This section reports on a search for the biaxial strain in the (0001) plane at which Al2Ga2Sb3P (P3m1) attains a mean nearest-neighbour distance of 2.5754 Å, with a tolerance of 0.0040 Å. All runs use PBEsol in VASP. It should be noted that results can be obtained only at -3, -1.5, 0, +1.5 and +3 %.

The initial run was made at -1.5 % and produced 2.5219 Å. Because stretching a crystal usually moves its atoms apart, a value that is too low indicates which side of the range to pursue. The run at 0 % was chosen on that basis and yields 2.5398 Å. A straight line through the last two runs reaches the target at about +3.0 %. The nearest available setting is +3 %, which gave 2.5776 Å. The search is therefore complete, having required three runs in total.